Objective: a lattice parameter a of 4.1036 Å ± 0.0070 Å for PbSnS2 (Pmm2), reached by adjusting the share of S replaced by Se. Method: LDA, run in GPAW. Runs can only be made at the following settings: 0, 25, 50, 75 and 100 %.

Starting at 0 %, the result is 4.0702 Å.

Setting 25 % was chosen next. The first run, at the end of the available range, had given a value below the target, which leaves only settings on one side. The run with 25 % gives 4.1058 Å. The search ends here, since the result is close enough to the target. Total: two runs.